The aim here is to find at which biaxial strain in the (100) plane the density of Nb3Al7Ru2 (Fmmm) comes to 6.024 g/cm³, within 0.008 g/cm³. I answer this with r2SCAN calculations in VASP 6.6.1. Calculations can be carried out only at the following settings: -1.5, -1, -0.5 and 0 %.

My first run used 0 % and gave a value of 6.003 g/cm³. It is known that stretching a crystal usually lowers its density. As my value so far was too low, I moved to -0.5 %, where the calculation gave 6.044 g/cm³. Neither -0.5 % nor 0 % brought the result within the tolerance, although these adjacent settings bracket the target of 6.024 g/cm³. The best of the two is -0.5 %, at 6.044 g/cm³. By linear interpolation, the target would be met at approximately -0.26 %.